Biaxial strain in the (001) plane as a control parameter for the band gap of Ge2SnPbSe4 (Pm)

The aim was to identify the biaxial strain in the (001) plane at which Ge2SnPbSe4 (Pm) has a band gap of 0.677 eV, within 0.010 eV. To this end, rVV10 calculations were carried out with the unnamed code. The search is limited to the values 0, +0.75, +1.5 and +2.25 %, at which calculations can be performed.

At 0 %, a value of 0.471 eV was obtained. The first run was performed at an end of the range of settings and fell short of the target. The remaining candidates therefore lay on one side only, and the calculation was repeated with +1.5 %, giving 0.615 eV.

The target is reached at about +2.15 % according to a straight line through the last two results. At +2.25 %, the closest available setting, 0.684 eV was found. This result agrees with the target within the tolerance, so that no further runs were required.